At which share of B replaced by Al does the maximum zone-centre vibration frequency of BN (zinc blende) come to 763.53 cm⁻¹, within 20.00 cm⁻¹? We determine this with PBE in VASP 6.6.1. Calculations are possible at 0, 25, 50, 75 and 100 % and at no intermediate or further settings.

At 50 %, the first run yields 927.13 cm⁻¹.

To find the direction from a value that is too high, we add a run at 100 %, which yields 696.26 cm⁻¹.

A linear estimate from the last two runs places the target near 85 %. We run at 75 %, the closest setting available, and obtain 752.36 cm⁻¹.

This lies within the tolerance of the target, so the search ends.